The question was at which share of Cu replaced by Au the density of YCu (CsCl type) reached 7.7 g/cm³, within 0.2 g/cm³. I answered it with calculations using PBEsol in VASP 6.6.1. The calculations could only be run at 0, 33.3, 66.7 and 100 %.

I started at 66.7 %, which gave 9.2 g/cm³. The value was above the target, but a single run gave no direction, so I tried 33.3 % as well. That gave 7.8 g/cm³. Since that was close enough to 7.7 g/cm³, no further runs were needed.